Finding the strain along [001] under uniaxial stress that gives TaAl (P4/mmm) the wanted density

The task is to find the strain along [001] under uniaxial stress at which the density of TaAl (P4/mmm) reaches 10.312 g/cm³, within 0.007 g/cm³. We answer this with rSCAN calculations in GPAW. Calculations are limited to this set: -1, 0, +1 and +2 %.

The first setting is -1 %, which gives 10.447 g/cm³.
The result so far is too high. Since stretching a crystal usually lowers its density, the next run uses 0 %, which gives 10.408 g/cm³.
A straight line through the last two runs reaches the target at about +2.5 %. The nearest setting available is +2 %, which gives 10.309 g/cm³.
That is close enough to 10.312 g/cm³, and the search ends after three runs.